InBi3Se3S3 (R3m): the biaxial strain in the (001) plane for a given volume per atom

The task is to find the biaxial strain in the (001) plane at which InBi3Se3S3 (R3m) has a volume per atom of 26.059 Å³, within 0.050 Å³. The calculations use PET-MAD-S 1.6+D3(BJ) in UPET. Results can be obtained at -2, -1, 0, +1 and +2 % only.

The first run is at +2 % and gives 26.869 Å³.

So far the value is too high. It is known that stretching a crystal usually gives it more volume. This points to +1 % as the next setting. The result is 26.627 Å³.

The linear estimate from the last two runs is about −1.3 %. The next run uses the nearest available setting, −1 %, and gives 26.073 Å³.

This matches the target of 26.059 Å³ within the tolerance. The search stops here.